Searching crystals that contain molybdenum for a target formation energy

Which of 15 crystals that contain molybdenum has a formation energy of 0.64 eV/atom, within 0.04 eV/atom? The formation energy is calculated for one candidate at a time. The calculations use PET-MAD-S 1.6 in UPET 0.3.1. We start from known values. Earlier calculations give the volume per atom of all candidates, listed here.

| candidate | structure | volume per atom (Å³) |
|---|---|---|
| HfMoN2 | P-3m1 | 11.077 |
| IrMo3 | Pm-3n | 15.288 |
| W2Mo3N5 | P-6m2 | 10.114 |
| WMoSiN | Pmm2 | 12.764 |
| W2MoSi6 | C2/m | 13.316 |
| Zr2MoN | P6_3/mmc | 16.067 |
| Hf2MoN3 | P-3m1 | 11.139 |
| Ta4WMoC2N4 | Cm | 11.369 |
| WMo2Si6 | C222 | 13.263 |
| Ta2Nb2MoC5 | R-3m | 11.051 |
| Tl2MoB2 | Imm2 | 17.225 |
| MoAsP | Cm | 15.984 |
| W3Mo5 | C2/m | 15.878 |
| NbMo2 | P-3m1 | 16.463 |
| V3W2MoSi3 | I4mm | 13.859 |

Earlier results cover crystals that contain molybdenum. In them, the formation energy is mostly higher where the volume per atom is larger. This helps decide which candidate to try. Start with Ta4WMoC2N4. The calculation gives −0.72 eV/atom. That is too low. So the next crystal should have a larger volume per atom. The choice is NbMo2, with a volume per atom of 16.463 Å³. It gives −0.05 eV/atom. The value falls short. So the search moves to a larger volume per atom. Next is Tl2MoB2, with 17.225 Å³. It yields 0.67 eV/atom. The value lies within the tolerance. The crystal we wanted has been found.